# Candidates with a given maximum gap near the Fermi level from point defects in crystals that contain magnesium

Among 13 point defects in crystals that contain magnesium, one with a maximum gap near the Fermi level within 0.20 eV of 4.95 eV is sought. Calculations with r2SCAN+rVV10 in the unnamed code are run for one candidate at a time. Earlier calculations give the distance to the site's neighbours for every candidate, as listed here.

| candidate | crystal structure | defect | mean distance to neighbours (Å) |
|---|---|---|---|
| MgCu2SiS4 | Pmn2_1 | Ga-doped, cell of 32 atoms | 2.264 |
| Mg3N2 | P6_3/mmc | P-doped, cell of 70 atoms | 2.468 |
| Mg2Si | antifluorite | Ag-doped, cell of 48 atoms | 2.762 |
| Mg2GeO4 | spinel | Ag-doped, cell of 56 atoms | 2.224 |
| Mg3Zn2O5 | I4/mmm | Cd-doped, cell of 50 atoms | 2.241 |
| MgVO2 | C2/m | Sr-doped, cell of 32 atoms | 2.314 |
| La2MgCoO6 | R-3 | Ir-doped, cell of 40 atoms | 1.936 |
| MgZnO2 | R3m | 25% Al | 1.805 |
| MgAl2O4 | Cmcm | 6.25% S | 2.209 |
| MgTiNi2Sb2 | I-42d | Cu-doped, cell of 24 atoms | 2.617 |
| Mg2SiO4 | P-3m1 | B-doped, cell of 42 atoms | 1.494 |
| Mg3Pb4Se4S3 | R3m | Cl-doped, cell of 42 atoms | 2.999 |
| Ba2MgAs2 | Cmc2_1 | Rb-doped, cell of 30 atoms | 3.409 |

Within point defects in crystals that contain magnesium, earlier results point to a smaller maximum gap near the Fermi level for those with a larger distance to the site's neighbours, in most cases. This serves as a guide in the search.

The search begins with Cd-doped Mg3Zn2O5, which gives 2.73 eV. The result falls short of the target. Moving to a smaller distance to the site's neighbours, the next candidate is MgZnO2 with 25% Al (1.805 Å), which gives 1.80 eV. This does not fit the rule of thumb: the result for MgZnO2 with 25% Al is further from the target, showing that distance to the site's neighbours alone does not settle it. The search continues. Since the value is below the target, a candidate with a smaller distance to the site's neighbours is chosen: B-doped Mg2SiO4, at 1.494 Å. Its result is 5.11 eV. With this result, the search has found its crystal.